## Control of the density of HfN (rock salt) by share of Hf replaced by Zr

The target is a density of 8.999 g/cm³ ± 0.300 g/cm³ for HfN (rock salt). The required share of Hf replaced by Zr is found from r2SCAN runs in the unnamed code. The accessible settings are restricted to 0, 25, 50, 75 and 100 %.

At 50 %, the result is 10.458 g/cm³. Since the result is too high and a single run fixes no direction, 100 % is tried next and gives 7.248 g/cm³.

The last two results, joined by a straight line, meet the target near 73 %. At 75 %, the closest available setting, the value is 8.837 g/cm³. This is within tolerance of the target, and no further runs are needed.